Using r2SCAN in the unnamed plane-wave code, we calculate the volume per atom of candidates from a set of 12 crystals of space group Cm, one at a time, until one lies within 0.500 Å³ of 21.149 Å³.

The table below lists the mean atomic mass of each candidate, which is already known.

<table>
<tr><th>candidate</th><th>mean atomic mass (u)</th></tr>
<tr><td>SiGeN2O</td><td>28.95</td></tr>
<tr><td>ZrHf3Pb8</td><td>190.36</td></tr>
<tr><td>HfTiO4</td><td>48.39</td></tr>
<tr><td>Al5GaAs3P2N</td><td>42.11</td></tr>
<tr><td>Co3Ni3Sn4Te2S2</td><td>81.93</td></tr>
<tr><td>Ge7Sn</td><td>78.39</td></tr>
<tr><td>Al4AsP3</td><td>34.47</td></tr>
<tr><td>AlGa3P2N2</td><td>40.76</td></tr>
<tr><td>GaIn7Sb7P</td><td>109.80</td></tr>
<tr><td>Ti4TeSe2S5</td><td>53.11</td></tr>
<tr><td>AlGa2In3P6</td><td>58.06</td></tr>
<tr><td>Hf2NbWO8</td><td>63.48</td></tr>
</table>

Earlier results for crystals of space group Cm show that those with a higher mean atomic mass mostly have a larger volume per atom. We use this to guide the choice. We start with Ge7Sn, which gives 24.302 Å³. Too high. We pick Ti4TeSe2S5, whose mean atomic mass is lower at 53.11 u, and obtain 21.607 Å³. This is the one we were looking for, found after two runs.